Using PET-OMat-S in UPET 0.3.1, we search for the biaxial strain in the (001) plane at which the isotopically pure lattice thermal conductivity at 300 K of SrSe (rock salt) equals 15.1 W/(m K) within 0.3 W/(m K). Calculations can be run at -3.6, -2.4, -1.2 and 0 % and at no other settings.

Run 1 at 0 % gives 12.9 W/(m K). Result of the first run: too low, at the end of the range of settings. The search therefore continues on the one remaining side, with -2.4 %, which gives 16.1 W/(m K). A straight line through the last two results meets the target at about -1.6 %, so we run at the nearest available setting, -1.2 %, and get 14.4 W/(m K). The search ends without a match. Between the neighbouring settings -2.4 % and -1.2 % the result crosses 15.1 W/(m K), but neither falls within tolerance. -1.2 % comes closest, with 14.4 W/(m K), and a straight line between the two gives about -1.7 %.

The runs described above are collected below in the order they were carried out.

| strain (%) | lattice thermal conductivity at 300 K, single isotopes (W/(m K)) |
|---|---|
| 0 | 12.9 |
| -2.4 | 16.1 |
| -1.2 | 14.4 |